In this exercise we ask at which shear strain between [001] and [010] the band gap of Ga2In4As3P3 (Cm) reaches 0.527 eV, within 0.005 eV. We answer it with r2SCAN calculations in VASP 6.6.1. For this exercise, a calculation can be done at 0, +1.8, +3.6 and +5.4 %, but not in between or beyond these values.

Our first try is at 0 %, and it comes out at 0.626 eV. We began at one end of the range and got a value above the target. The search can only continue in one direction now. Trying +3.6 % gives 0.571 eV. The last two runs define a straight line that meets the target at around +6.5 %. At +5.4 %, the closest setting, we get 0.528 eV. That is close enough to the target of 0.527 eV, and we can stop.